Which of 9 crystals that contain silicon has a Debye temperature of 343.94 K, within 10.00 K? We calculate the Debye temperature for one candidate at a time, with PBEsol in the unnamed code.

We already know the volume per atom of every candidate from earlier calculations. Here they are.

```
candidate           volume per atom (Å³)
Nb4Si2CN (P-3m1)                    13.5
VWSi4 (Cmmm)                        13.0
Hf2SiGeO8 (Cmmm)                    10.6
Ti2Pt2SiGe (P-4m2)                  16.9
Hf6Ta2Si2GeC (C2)                   16.7
Ir4SiGe3 (R3)                       14.1
HfSi4GeN8 (Pm)                      11.7
ThNi2Si2 (I4/mmm)                   15.5
HfSiS4 (I4_1/amd)                   20.5
```

Earlier data on crystals that contain silicon show a trend. Those with a larger volume per atom mostly have a lower Debye temperature. We let this trend guide the search.

The search begins with Hf6Ta2Si2GeC, at a Debye temperature of 384.64 K. The result lies above the target. The next candidate needs a larger volume per atom. We take Ti2Pt2SiGe (16.9 Å³) and get 348.25 K. So this crystal is the one we want. The search ends.